### CaSe (rock salt): setting the mean nearest-neighbour distance by pressure

This entry tracks a search over pressure for CaSe (rock salt). The target is a mean nearest-neighbour distance of 2.933 Å within 0.003 Å, and each run uses PET-OMAD-S in UPET. Only 0, 1, 2 and 4 GPa are available as settings for the runs.

Run 1, at 1 GPa, comes out at 2.914 Å.

Result too low at this point. It is known that pressure usually brings the atoms closer together. Following that, 0 GPa was tried and gave 2.934 Å.

That is within tolerance, so the search stops here.

By interpolation, the setting for exactly 2.933 Å is about 0.05 GPa.